**Search over share of Ni replaced by Co for a target density of states near the Fermi level in Ni4Si3Ge (Pm)**

This search fixes the share of Ni replaced by Co for which Ni4Si3Ge (Pm) reaches a density of states near the Fermi level of 0.574 states/eV per atom, give or take 0.010 states/eV per atom. Calculations: LDA, CP2K. The setup allows runs at 0, 25, 50, 75 and 100 % and at no other settings.

First run at 25 %: 0.295 states/eV per atom.

Below target, direction unknown. Second run at 0 %: 0.273 states/eV per atom.

The last step goes the wrong way. We switch to 75 %, on the other side, and get 0.439 states/eV per atom.

Right direction, too short a step. The next run at 100 % gives 0.571 states/eV per atom.

That lies close enough to 0.574 states/eV per atom, and the search ends after four runs.